For MgGeN2 (Pna2_1), the question is which strain along [010] under uniaxial stress gives a band gap of 2.72 eV within 0.01 eV. It is answered with PBEsol calculations, run in VASP. Runs are possible at 0, +1, +2 and +3 %, and not at any setting in between.

At 0 %, the first run yields 2.76 eV. The search began at the edge of the available settings, where the result came out too high. This leaves one direction open, and the run with +2 % gives 2.68 eV. A linear estimate from the last two results places the target near +1.0 %, so the next run is at +1 %, the closest setting. It gives 2.72 eV. The result lies within the tolerance, and the search stops here.